Calculations with PBE in Quantum ESPRESSO are used to find a strain along [100] under uniaxial stress for MnFe2Co (Pmmm). At that setting, the volume per atom should equal 11.40 Å³ within 0.01 Å³. Runs are possible at -2.25, -1.5, -0.75 and 0 %, and at no other setting.

We begin at 0 %. The result is 11.43 Å³. The current value is too high. We recall that stretching a crystal usually gives it more volume. This points to -1.5 % as the next setting, and the calculation gives 11.37 Å³. Drawing a straight line through the last two points, we expect the target near -0.75 %. The run at -0.75 %, the nearest setting, gives 11.40 Å³. The run at -0.75 % gives 11.40 Å³, which meets the target of 11.40 Å³. This required three runs.